### Which of the crystals of space group C222 has the wanted mean nearest-neighbour distance

Among 14 crystals of space group C222, we look for a mean nearest-neighbour distance of 2.5377 Å within 0.0200 Å. Candidates are run one after another, with PET-MAD-S 1.6 in UPET. Known values of the mean atomic mass for the candidates:

| candidate | mean atomic mass (u) |
|---|---|
| ZnBe2H6 | 9.9 |
| In8CuAu | 117.9 |
| V3Si4As2 | 46.1 |
| In3AsP2 | 80.2 |
| Zn3Te2Se | 88.4 |
| Ge2BiSb3S8 | 69.7 |
| AuPdSn8 | 125.3 |
| In6AsP5 | 76.6 |
| Ge2BiSb3Se8 | 96.5 |
| AuPdPb8 | 196.1 |
| MgZnHgTe3 | 112.2 |
| Ge2BiSb3Te8 | 124.3 |
| Ta2VSi6 | 64.6 |
| ZnNiSn8 | 107.4 |

Earlier results show a trend for crystals of space group C222. A higher mean atomic mass usually comes with a larger mean nearest-neighbour distance. We choose candidates with this in mind.

We calculate AuPdPb8 first and get 2.9153 Å.

Too high. Next is AuPdSn8, whose mean atomic mass is lower, at 125.3 u. The result is 2.8199 Å.

Above target. Zn3Te2Se has a lower mean atomic mass, 88.4 u, and gives 2.5394 Å.

This crystal is the one we were looking for.